Among 10 crystals of space group P4_2/mnm that contain oxygen, the aim was to find one whose elastic constant C12 is 185.8 GPa, give or take 4.0 GPa. Each candidate was calculated in turn with r2SCAN, using the unnamed code.

Earlier calculations already give us the mean nearest-neighbour distance for every candidate, listed here:

| candidate | mean nearest-neighbour distance (Å) |
|---|---|
| Ga2MoO6 | 1.92 |
| TiO2 | 1.95 |
| MgO | 1.95 |
| Al2MoO6 | 1.89 |
| GeO2 | 1.88 |
| ZrO2 | 2.10 |
| ZnO | 1.94 |
| In2MoO6 | 1.97 |
| CdO | 2.16 |
| SiO2 | 1.76 |

Among crystals of space group P4_2/mnm that contain oxygen, a larger mean nearest-neighbour distance usually goes with a lower elastic constant C12, at least in earlier results. That steered which candidates I picked.

The search began with MgO, giving 100.3 GPa. Being below the target, this pointed towards a smaller mean nearest-neighbour distance, so I took SiO2 next, with a mean nearest-neighbour distance of 1.76 Å, and got 202.8 GPa. Being above the target, this pointed towards a larger mean nearest-neighbour distance, so I took GeO2 next, with a mean nearest-neighbour distance of 1.88 Å, and got 185.3 GPa. This crystal fits the target, so no further candidates needed checking.